At which pressure does TaAlGe2O6 (Fm-3m) have a mean nearest-neighbour distance of 2.034 Å? Tolerance 0.001 Å. Runs use PET-OMat-S in UPET 0.3.1. The available settings are 0, 2.5, 5 and 7.5 GPa. Nothing in between can be run.

At 0 GPa the value is 2.065 Å. Value too high at this point. Pressure usually brings the atoms closer together, so we try 2.5 GPa next. The run gives 2.054 Å. A line through the last two points hits the target near 7.0 GPa. Closest option is 7.5 GPa. Got 2.035 Å. That is within the tolerance. We stop here.